Searching for a wanted band gap across films that contain aluminium

We have 16 films that contain aluminium, and we want to find one with a band gap of 0.66 eV, within 0.10 eV. The band gap is calculated with r2SCAN in VASP, one candidate at a time.

Before we begin, it helps to look at the mean nearest-neighbour distance of each candidate. The values come from earlier calculations and are shown below.

```
candidate          crystal structure    film  mean nearest-neighbour distance (Å)
AlAs(110)                zinc blende   6.0 Å                                2.436
MgAl2AgAu2(10-10)              P-3m1   3.9 Å                                2.592
AlAg3(100)                      Pmmn   4.6 Å                                2.779
AlIn2SbAs2(100)                 Imm2   6.5 Å                                2.590
Al2RhIr(110)                  P4/mmm   8.4 Å                                2.537
AlIn2P3(010)                      Cc   7.0 Å                                2.397
TiAl2CoNi2(010)                 Amm2   4.0 Å                                2.275
Al2GaSb2As(100)                 Imm2  10.7 Å                                2.516
LaScAl2O6(100)                  Imm2   8.0 Å                                1.944
ScAlN2(110)                   P4/mmm  19.3 Å                                2.111
NbAlN2(11-20)                   R-3m   8.7 Å                                1.992
InAlN2(11-20)                    R3m   9.9 Å                                1.915
Al4AsP3(010)                      Cm   3.9 Å                                2.297
Al2AsN(010)                       Cm   8.9 Å                                1.999
Al2InP3(11-20)                  P3m1   6.0 Å                                2.364
Al6CuRu2(100)                   C2/m   4.2 Å                                2.560
```

Earlier results for films that contain aluminium show that those with a larger mean nearest-neighbour distance mostly have a smaller band gap. We can use this to guide our choice among the candidates.

We start with Al2AsN(010), whose band gap comes out as 0.86 eV. The result is above the target. Moving to a larger mean nearest-neighbour distance leads to ScAlN2(110), whose mean nearest-neighbour distance is 2.111 Å. The calculation gives 1.42 eV. With ScAlN2(110), the value went the wrong way, even though the rule of thumb suggested otherwise. This shows that the mean nearest-neighbour distance alone does not decide the result. The search goes on. To bring the value down, a crystal with a larger mean nearest-neighbour distance is needed. Al4AsP3(010), with a mean nearest-neighbour distance of 2.297 Å, gives 2.58 eV. Here the rule of thumb fails: Al4AsP3(010) takes us away from the target. The mean nearest-neighbour distance is a useful guide, but not the only thing that counts. We go on to the next step. Since the value exceeds the target, the next candidate should have a larger mean nearest-neighbour distance. The calculation for AlAg3(100), whose mean nearest-neighbour distance is 2.779 Å, gives 0.00 eV. Joining the last two results with a straight line points to a mean nearest-neighbour distance near 2.656 Å. We choose MgAl2AgAu2(10-10), whose mean nearest-neighbour distance of 2.592 Å is closest, and get 0.00 eV. Since the value is too low, a crystal with a smaller mean nearest-neighbour distance is chosen next. This is AlAs(110), with 2.436 Å, and it gives 0.62 eV. We can stop here: this crystal meets the target of 0.66 eV.